Finding the thickness of a film with (110) faces that gives AlCuS2 (I-42d) a target mean nearest-neighbour distance

The mean nearest-neighbour distance of AlCuS2 (I-42d) should come to 2.2335 Å, within 0.0010 Å. I search over the thickness of a film with (110) faces, with MACE-MPA-0 in MACE 0.3.16. Runs are possible at 3.8, 5.7, 7.5 and 9.4 Å only.

Starting point 7.5 Å. Result: 2.2364 Å. That is above the target. I cannot yet tell the direction, so I run 9.4 Å as well. Result: 2.2448 Å. The last step moved away from the target. So I try 5.7 Å, on the other side. Result: 2.2328 Å. This result is within the tolerance, so no further runs are needed.